Finding the pressure that gives ScAgF4 (P4/mmm) a prescribed band gap

Calculations with PBE in GPAW 26.7.0 are used to determine the pressure at which the band gap of ScAgF4 (P4/mmm) equals 2.32 eV, within 0.02 eV. Prior to these calculations, each crystal structure was relaxed with PBEsol. Calculations can be carried out at the following settings only: 0, 4, 8 and 16 GPa.

A starting value of 2.06 eV is obtained at 16 GPa. At the first setting, which lies at one end of those available, the value is too low. It follows that the next candidate is 8 GPa. This run gives 2.23 eV.

If the last two points are joined by a straight line, the target is met at roughly 3.8 GPa. At 4 GPa, the nearest setting that can be used, the result is 2.31 eV. The required value, 2.32 eV, is reproduced within the tolerance, and the search is concluded.